The goal is a bulk modulus of 174.95 GPa, with a tolerance of 5.00 GPa. We go through 11 crystals that contain titanium one at a time and calculate the bulk modulus with MACE-MPA-0 in MACE.

Earlier calculations provide the following values of the volume per atom for the candidates.

| candidate | structure | volume per atom (Å³) |
|---|---|---|
| ZrHfTi2N4 | Pmm2 | 10.72 |
| MgTi4CdO8 | F-43m | 11.70 |
| YTi2CoH6 | Amm2 | 8.60 |
| Sr2HfTiO6 | P4/mmm | 13.28 |
| SrTiAl2O6 | P4/mmm | 10.13 |
| TiCdCo6C2 | P4/mmm | 10.85 |
| Ti2CrN3 | C2/c | 9.10 |
| YTiSO2 | P4/mmm | 14.65 |
| TiTaAl3Co3 | R-3m | 13.55 |
| TiNi2SnO6 | R3 | 10.98 |
| TiPdSi2 | Pmc2_1 | 14.64 |

Among crystals that contain titanium, a larger volume per atom mostly goes with a lower bulk modulus, according to earlier results. The search uses this to choose among the candidates.

1. The first candidate is Sr2HfTiO6, with a bulk modulus of 167.81 GPa.
2. Since the value is too low, the next choice is MgTi4CdO8, with a smaller volume per atom of 11.70 Å³. The calculation returns 156.93 GPa.
3. Contrary to the rule of thumb, MgTi4CdO8 lands further from the target, which shows that the volume per atom is not the only factor. We continue. To bring the result up toward the target, we choose a smaller volume per atom: TiNi2SnO6 with 10.98 Å³, giving 172.55 GPa.

That identifies the crystal in question, which ends the search after three runs.